Search among films that contain tin for a target electron affinity

A search was made among 11 films that contain tin for an electron affinity of 3.059 eV, within 0.040 eV, with each candidate calculated in turn using PBE in CP2K. The calculations used structures that had previously been relaxed with PBEsol.

Earlier calculations had already provided the band gap for each candidate, as shown below.

```json
[
  {"candidate": "Sn4PbSe5(100)", "crystal structure": "I4/mmm", "film": "8.5 Å", "band gap (eV)": 0.69},
  {"candidate": "ScAuSn(110)", "crystal structure": "half-Heusler", "film": "4.5 Å", "band gap (eV)": 0.34},
  {"candidate": "SiGe3Sn2(010)", "crystal structure": "Cm", "film": "6.3 Å, H-capped", "band gap (eV)": 1.25},
  {"candidate": "Ge4SnTe4Se(11-20)", "crystal structure": "R3m", "film": "8.4 Å", "band gap (eV)": 0.63},
  {"candidate": "Ti2GeSnO8(010)", "crystal structure": "Immm", "film": "9.8 Å", "band gap (eV)": 0.90},
  {"candidate": "Sn2Sb2Te4Se(010)", "crystal structure": "Cm", "film": "12.2 Å", "band gap (eV)": 0.32},
  {"candidate": "Ba2SnO4(001)", "crystal structure": "–", "film": "13 Å, Ba at the surface", "band gap (eV)": 2.39},
  {"candidate": "SnPbTeSe(11-20)", "crystal structure": "R3m", "film": "8.8 Å", "band gap (eV)": 0.76},
  {"candidate": "Ge4SnTe3Se2(010)", "crystal structure": "Cm", "film": "4.1 Å", "band gap (eV)": 0.70},
  {"candidate": "Ge4Sn2Te3Se3(010)", "crystal structure": "Cm", "film": "12.5 Å", "band gap (eV)": 0.45},
  {"candidate": "GeSnN2(010)", "crystal structure": "Ima2", "film": "11.5 Å", "band gap (eV)": 0.66}
]
```

Earlier work on films that contain tin had shown a general tendency for a larger band gap to accompany a smaller electron affinity, and the search followed this tendency. Ti2GeSnO8(010) was calculated first, and its electron affinity was found to be 6.544 eV. As the value exceeded the target, the next candidate was Ba2SnO4(001), whose band gap was larger at 2.39 eV. The result was 1.232 eV. The value lay below the target, so the search moved to a smaller band gap. For SiGe3Sn2(010), with 1.25 eV, the calculation gave 3.124 eV. After three runs, the search was closed without a result. The rule that guided it, applied to the values already obtained, called for a band gap between 1.25 eV and 2.39 eV. No candidate that remained untried fell within these bounds, and the nearest value found was 3.124 eV, for SiGe3Sn2(010).